### Search over biaxial strain in the (001) plane for a target density of CeO2 (fluorite)

I wanted to find the biaxial strain in the (001) plane at which the density of CeO2 (fluorite) reaches 7.05 g/cm³, within 0.01 g/cm³, using r2SCAN calculations in VASP. The available settings are limited to 0, +0.75, +1.5 and +2.25 %, and I have no runs at any other value.

I began with a run at 0 %, which gave 7.12 g/cm³. So far the result is too high. It is known that stretching a crystal usually lowers its density. On that basis I continued with +1.5 %, which gave 6.97 g/cm³.

A straight line through the last two runs reaches the target at about +0.70 %. The nearest available setting is +0.75 %, which gave 7.05 g/cm³. The result lies within the tolerance of the target, so no further runs are needed.